Finding the pressure at which SrWO4 (I4_1/a) reaches a target lattice parameter a

To find the pressure that gives SrWO4 (I4_1/a) a lattice parameter a of 5.299 Å (within 0.007 Å), I ran a series of PET-OMAD-S calculations in UPET. Of all the settings one might want, only 0, 2, 4, 6 and 8 GPa can actually be computed.

The first run, at 0 GPa, gives 5.409 Å.

The value so far is too high. Since pressure usually shortens the lattice parameters, the next setting to try is 4 GPa, which gives 5.334 Å.

A linear estimate based on the last two runs suggests 5.9 GPa. The closest setting is 6 GPa, and the calculation there gives 5.303 Å.

That is within tolerance of the target, so the search stops here.